### Si4Ge7Sn3 (R3m): finding the biaxial strain in the (0001) plane that gives a chosen mean nearest-neighbour distance

We want to find the biaxial strain in the (0001) plane at which Si4Ge7Sn3 (R3m) has a mean nearest-neighbour distance of 2.488 Å, allowing a tolerance of 0.001 Å. The calculations use PBE in CP2K. We were able to run the calculations at 0, +0.5, +1 and +1.5 %, and at no other settings.

The initial setting is 0 %, and it gives 2.480 Å.

With the value too low, the choice of the next setting follows from the fact that stretching a crystal usually moves its atoms apart. Accordingly, +1 % is tried next, and it yields 2.488 Å. The search is therefore complete after two runs.